# Finding the biaxial strain in the (0001) plane that gives TaMo3S8 (P-6m2) a wanted volume per atom

Calculations with PBE+D3(BJ) in the unnamed code are used to determine the biaxial strain in the (0001) plane at which the volume per atom of TaMo3S8 (P-6m2) comes to 17.218 Å³, within a tolerance of 0.020 Å³. The calculations, however, can only be carried out at -1.5, -1, -0.5 and 0 %, and at no other settings.

The search opens with a run at 0 %, and the result is 17.668 Å³. The result up to this point is too high. It is known that stretching a crystal usually gives it more volume, so the setting has to be shifted accordingly, and with −1 % the calculation gives 17.363 Å³. Drawing a straight line through the two latest results, we expect the target near −1.48 %. We therefore run at −1.5 %, the closest setting available, and obtain 17.209 Å³. This lies within the tolerance of the target, so the search ends here.